## Selection of a crystal from crystals of space group P4/mmm for a set transverse speed of sound

To identify which of 13 crystals of space group P4/mmm had a transverse speed of sound of 4.84 km/s within 0.10 km/s, the candidates were calculated individually with PBEsol in the unnamed plane-wave code.

The following table records the volume per atom of the candidates, taken from calculations made earlier.

| candidate | volume per atom (Å³) |
|---|---|
| Ba2NbInO6 | 14.24 |
| Cd2SO | 16.41 |
| NbRuMo2 | 15.34 |
| TiTa2Ru3 | 15.01 |
| HfMoSi4 | 14.44 |
| ZrVN2 | 10.37 |
| Ti3NbN4 | 9.63 |
| ZnNiPd2 | 13.08 |
| Al2NiCu | 12.25 |
| InAu2Pd | 17.03 |
| ZrCrN2 | 10.53 |
| Ta2CuW | 15.65 |
| AlMo3 | 15.15 |

Earlier work on crystals of space group P4/mmm had shown a general tendency for a larger volume per atom to accompany a lower transverse speed of sound, and the search followed this tendency.

1. The first calculation, for HfMoSi4, yielded 4.26 km/s.
2. To raise the result, a candidate with a smaller volume per atom was selected, namely ZnNiPd2 (13.08 Å³). It gave 2.12 km/s.
3. Contrary to the rule of thumb, the calculation for ZnNiPd2 led away from the target. The volume per atom was therefore not a complete guide. Being too low, the result led to the choice of ZrVN2, a crystal with a smaller volume per atom of 10.37 Å³, which yielded 4.79 km/s.

The value agreed with the target of 4.84 km/s, so this crystal was taken as the one sought.